This page records a search for the pressure that brings the lattice parameter a of Hf2TiVN4 (P4mm) to 3.091 Å (tolerance 0.001 Å), using r2SCAN as implemented in VASP 6.6.1. Runs can be carried out at 0, 2, 4 and 8 GPa and at no other settings.

Starting at 8 GPa, the calculation returns 3.071 Å.

So far the value is too low. It is known that pressure usually shortens the lattice parameters. The search therefore continues with 2 GPa, and the result is 3.090 Å. This result is close enough to the target, within the stated tolerance, and the search ends at this point.